Question: which of 8 crystals of space group R-3c has a volume per atom of 15.5 Å³, within 0.2 Å³? The volume per atom is calculated with CHGNet 0.3.0 in the chgnet package, one candidate at a time.

For every candidate, the mean atomic mass is already known. It is listed below.

| candidate | mean atomic mass (u) |
|---|---|
| In2O3 | 55.53 |
| Gd2O3 | 72.50 |
| ScBO3 | 20.75 |
| SO3 | 20.01 |
| LaAlO3 | 42.78 |
| VBO3 | 21.95 |
| NiCO3 | 23.74 |
| LiTaO3 | 47.18 |

Earlier results for crystals of space group R-3c show that a higher mean atomic mass mostly goes with a larger volume per atom. This guides the choice.

1. First candidate: ScBO3, with 10.3 Å³.
2. That is too low. So the next candidate has a higher mean atomic mass: In2O3, with 55.53 u. It gives 13.3 Å³.
3. The result is below the target. Gd2O3 has a higher mean atomic mass (72.50 u) and is tried next. It gives 15.6 Å³.

This crystal meets the target. Done.